A crystal with the chosen density among crystals of three elements

Of 9 crystals of three elements, I want the one whose density is 4.083 g/cm³, within 0.200 g/cm³. Calculations with r2SCAN in VASP 6.6.1 are done for one candidate at a time. The following table gives the known mean atomic mass for every candidate.

```
candidate  structure  mean atomic mass (u)
Sc3SnB         Pm-3m                    53
NbO2F         P4/mmm                    36
Al3BP4          Amm2                    27
Ge2SnS3           Cm                    60
Cu4SnP4        P-43m                    55
Zr2HfO          C2/c                    94
Al3Sb2As          Cm                    67
SrVAs2        P2_1/c                    72
Pt2SbN3         P2_1                    92
```

Earlier results for crystals of three elements show that those with a higher mean atomic mass mostly have a higher density. This guides the choice of the next candidate.

First candidate: Zr2HfO, with a density of 8.864 g/cm³. The result is above the target. I turn to a crystal with a lower mean atomic mass, Sc3SnB (53 u), which gives 4.357 g/cm³. Above target. The next choice is NbO2F, with a lower mean atomic mass of 36 u, giving 3.938 g/cm³. With this, the crystal that meets the target of 4.083 g/cm³ is found, and the search ends.